To find the share of Hg replaced by Zn for which the Poisson's ratio of CdHg3Te4 (P-43m) is 0.3346 (within 0.0007), I ran a series of Stillinger-Weber calculations in LAMMPS 22 Jul 2025. Only 0, 33.3, 66.7 and 100 % can be used as settings.

The first run, at 33.3 %, gives 0.3299. The first result lies below the target. To find out which way to go, I made a second run at 100 % and obtained 0.3219. The change went the wrong way. Turning to the other side, at 0 %, gives 0.3350. This falls within the tolerance, which ends the search after three runs.